## Search among crystals of space group Cm for a specified transverse speed of sound

The aim is to identify, among 8 crystals of space group Cm, one whose transverse speed of sound equals 1.826 km/s within 0.050 km/s. Each candidate is calculated separately in SevenNet using SevenNet-0.

Previous calculations give the following values of the mean nearest-neighbour distance for the candidates.

```
candidate  mean nearest-neighbour distance (Å)
Si7Ge4C                                 2.2483
In2SiGeO7                               1.7723
Sc2In4O9                                2.1476
FeCoPd4                                 2.5948
Y2SiGeO7                                1.7964
Al3GaS6                                 2.3084
Sc2GaInO6                               1.9653
Ga4P3F3                                 2.0999
```

The search is guided by earlier results for crystals of space group Cm: in these, a larger mean nearest-neighbour distance is mostly accompanied by a lower transverse speed of sound. For the first candidate, Y2SiGeO7, the calculation yields 3.426 km/s. Too high, so Al3GaS6 is tried next, with a larger mean nearest-neighbour distance of 2.3084 Å. Its result is 3.332 km/s. That is too high, so the next candidate has a larger mean nearest-neighbour distance: FeCoPd4, at 2.5948 Å. It gives 1.831 km/s. The result is within the tolerance, and the search ends with this crystal.